Searching single layers that contain selenium for a wanted minimum direct gap

We have 13 single layers that contain selenium. We want one with a minimum direct gap of 0.938 eV, give or take 0.030 eV. Each candidate is calculated in turn, using PW91 in SIESTA.

The table below lists the mean nearest-neighbour distance for each candidate. These values come from earlier calculations.

| candidate | mean nearest-neighbour distance (Å) |
|---|---|
| ZrPtSe4 | 2.600 |
| GeSe | 2.585 |
| HfSe2 | 2.693 |
| PtSe2 | 2.555 |
| PtSnSe4 | 2.588 |
| SnSe2 | 2.771 |
| SnSeS | 2.683 |
| ZrSe2 | 2.712 |
| BiSbTe2Se | 3.030 |
| Mg2SnTeSe6 | 2.661 |
| SbAsTe2Se | 2.912 |
| SnBiSbSe4 | 2.940 |
| GaSbTeSe2 | 2.782 |

Among single layers that contain selenium, a larger mean nearest-neighbour distance mostly goes with a smaller minimum direct gap. This guides our choice.

First up: GeSe. We get a minimum direct gap of 1.291 eV. Above the target, so the next candidate should have a larger mean nearest-neighbour distance. SnSe2, at 2.771 Å, gives 1.117 eV. A linear estimate gives a mean nearest-neighbour distance of about 2.962 Å. We choose SnBiSbSe4, whose mean nearest-neighbour distance of 2.940 Å is the closest remaining. The calculation gives 0.956 eV. This crystal is the one we were looking for.